This search goes through 12 crystals of space group Pm looking for a linear thermal expansion coefficient at 300 K of 8.4 ×10⁻⁶/K (tolerance 0.5 ×10⁻⁶/K). Each candidate is calculated on its own, using PBEsol in VASP 6.6.1. The table below gives the Debye temperature of each candidate, taken from earlier calculations.

\begin{tabular}{lr}
\hline
candidate & elastic Debye temperature (K) \\
\hline
GaAl3As4 & 360.42 \\
BaSr3Br2N2 & 261.53 \\
Fe2SeS3 & 639.45 \\
GaAl3N4 & 808.06 \\
Al3InP4 & 432.48 \\
Al3InAs4 & 326.84 \\
Sr3CaBr2N2 & 308.40 \\
SrCa3Br2N2 & 360.31 \\
Fe2Se3S & 524.31 \\
Al3InN4 & 676.73 \\
Al3GaSb4 & 270.67 \\
Ba3SrBr2N2 & 219.80 \\
\hline
\end{tabular}

Earlier results for crystals of space group Pm show that those with a higher Debye temperature mostly have a smaller linear thermal expansion coefficient at 300 K, which helps pick the next candidate.

We started with Sr3CaBr2N2. Its linear thermal expansion coefficient at 300 K comes out at 16.7 ×10⁻⁶/K. The last result is above the target, so the search moves to a higher Debye temperature. Fe2Se3S, with 524.31 K, gives 8.3 ×10⁻⁶/K. That matches 8.4 ×10⁻⁶/K within the tolerance, so this is our crystal.